In2Se3 (R-3c): solving for the biaxial strain in the (0001) plane at a given mean nearest-neighbour distance

Target: a mean nearest-neighbour distance of 2.7415 Å for In2Se3 (R-3c), give or take 0.0020 Å. The setting to find is the biaxial strain in the (0001) plane. Calculations are done with PBE in Quantum ESPRESSO. The available settings are -1.6, -0.8, 0, +0.8 and +1.6 %. There are no runs at any other setting.

The first calculation, at 0 %, yields 2.7298 Å. The value so far is too low. Since stretching a crystal usually moves its atoms apart, the next setting to try is +0.8 %, on the side that this points to. It gives 2.7413 Å. Inside the tolerance. The search finishes after two runs.